**Finding the strain along [111] under uniaxial stress that gives LaAlO3 (cubic perovskite) a chosen density**

At which strain along [111] under uniaxial stress does the density of LaAlO3 (cubic perovskite) reach 6.89 g/cm³, within 0.01 g/cm³? We answer this with LDA calculations in Quantum ESPRESSO 7.5. The calculations cover only the settings -3, -1.5, 0, +1.5 and +3 %.

At 0 %, the starting point, the calculation yields 6.76 g/cm³.
The value so far is too low. Since stretching a crystal usually lowers its density, the next run moves to -1.5 %, which gives 6.83 g/cm³.
Drawing a straight line through the last two results, we expect the target at about -2.8 %. The nearest setting we can use is -3 %, which yields 6.89 g/cm³.
The result is close enough to the target of 6.89 g/cm³, so no further run is needed.

For reference, the next table gathers all of these runs in the sequence in which they were performed.

| strain (%) | density (g/cm³) |
|---|---|
| 0 | 6.76 |
| -1.5 | 6.83 |
| -3 | 6.89 |